### Which of the crystals of space group P-6m2 has the wanted density?

To find which of 12 crystals of space group P-6m2 has a density of 6.4 g/cm³ within 0.3 g/cm³, we run PBE calculations in VASP, one candidate at a time.

The candidates and their known mean atomic mass are as follows.

| candidate | mean atomic mass (u) |
|---|---|
| ScWF | 83 |
| Si3C2 | 22 |
| Ti2W | 93 |
| Sc2AlF3 | 29 |
| Cd2SO | 68 |
| C3N4 | 13 |
| MgO | 20 |
| TaBiO | 135 |
| MgF3 | 20 |
| K2NbO3 | 37 |
| Zr4Ag | 95 |
| HfNbSe4 | 98 |

Looking at earlier results for crystals of space group P-6m2, a higher mean atomic mass usually comes with a higher density. The search makes use of this.

The search opens with TaBiO, and its density is 12.6 g/cm³.

Too high, so a lower mean atomic mass is called for. The next choice is Cd2SO, at 68 u, and it yields 6.5 g/cm³.

That makes it the crystal the search was after, and it ends after two runs.